Locating a crystal of required Debye temperature among crystals of space group Imm2

Problem: from 13 crystals of space group Imm2, find a crystal with a Debye temperature of 184.63 K (tolerance 10.00 K). The Debye temperature is computed with PET-OMat-S in UPET for one candidate at a time. The table below gives the mean nearest-neighbour distance of every candidate, taken from earlier calculations.

\begin{tabular}{lr}
\hline
candidate & mean nearest-neighbour distance (Å) \\
\hline
Ge7Sn3 & 2.5600 \\
NiPdRuSi6 & 2.3857 \\
TaVC2 & 2.1631 \\
Al3AsP2 & 2.3978 \\
Zn3Te2Se & 2.5553 \\
In3SbAsP & 2.6823 \\
ZrVN2 & 2.1574 \\
Al3SbAsP & 2.4889 \\
Nb2GeS & 2.5597 \\
LaYAl2Si2 & 2.6807 \\
SiGeSn2 & 2.5441 \\
Ga3SbAsP & 2.4953 \\
La2Pt2SiGe & 2.7035 \\
\hline
\end{tabular}

For crystals of space group Imm2, earlier results suggest that a larger mean nearest-neighbour distance usually comes with a lower Debye temperature, so the choice follows that trend.

We start with In3SbAsP, which gives 222.71 K. The result is above the target. The next candidate should have a larger mean nearest-neighbour distance, and La2Pt2SiGe (mean nearest-neighbour distance 2.7035 Å) gives 184.22 K. This matches the target of 184.63 K within the tolerance. The crystal sought has been found.